The question is at which biaxial strain in the (100) plane the band gap of Si3Ge3N8 (Pm) reaches 3.33 eV, within 0.01 eV. Calculations with PBEsol in VASP 6.6.1 answer it. Calculations can be performed at -0.75, 0, +0.75 and +1.5 % and at no other setting.

A first run at 0 % gives 3.25 eV. This is below the target. A second point is needed to see the trend. It is taken at +0.75 % and gives 3.15 eV. A straight line through the last two runs reaches the target at about -0.60 %. The nearest available setting is -0.75 %. It gives 3.33 eV. The tolerance is met. The search concludes with three runs in total.